Finding the share of Sn replaced by Ge at which Si3Sn (P3m1) reaches a set lattice parameter a

Sought is the share of Sn replaced by Ge that brings the lattice parameter a of Si3Sn (P3m1) to 3.868 Å, to within 0.008 Å, as calculated with r2SCAN in the unnamed plane-wave code. Only the following settings are available: 0, 33.3, 66.7 and 100 %.

The first run, at 0 %, gives 4.027 Å.

Result of the first run: too high, at an extreme setting. That leaves the settings on one side only. Next: 66.7 %, which gives 3.920 Å.

By a linear estimate from the last two runs, the target lies near 99 %. The closest setting available, 100 %, gives 3.868 Å.

Since this lies within the tolerance of the target value, no further runs are needed.